# Solving for biaxial strain in the (001) plane: the mean nearest-neighbour distance of Rh (fcc)

For Rh (fcc), we search for the biaxial strain in the (001) plane at which the mean nearest-neighbour distance equals 2.648 Å within 0.002 Å. All runs use MEAM in LAMMPS 22 Jul 2025. The set of possible settings consists of -1.5, -0.75, 0, +0.75 and +1.5 % and nothing in between.

We begin with 0 %. The result is 2.687 Å. The current result is too high. We use the fact that stretching a crystal usually moves its atoms apart and choose −0.75 % as the next setting. This run gives 2.667 Å. A linear estimate puts the target at about −1.46 %. The closest available setting is −1.5 %, which yields 2.647 Å. The result meets the target 2.648 Å within the tolerance, and we stop here after three runs.